BaZr2PbO6 (Amm2): setting the band gap through the choice of biaxial strain in the (001) plane

I searched for the biaxial strain in the (001) plane that gives BaZr2PbO6 (Amm2) a band gap of 2.8 eV, accepting a deviation of 0.1 eV. All runs used AM05 with SIESTA 5.4.2. Before these calculations, the structures were relaxed with a different method, PBEsol. The available settings are limited to 0, +1.5, +3 and +4.5 %, so the answer has to be taken from among these.

At 0 %, the calculation gives 3.3 eV. Since the starting point was an extreme setting and the result was too high, the search can only move in one direction. The next candidate is +1.5 %, and it yields 3.2 eV.

The last step went the right way but not far enough, so the next run was at +3 %, further on. It gave 3.0 eV. A straight line through the last two runs reaches the target at about +4.5 %. The nearest available setting is +4.5 %, which gave 2.7 eV. This lies within the tolerance, so the search ends here.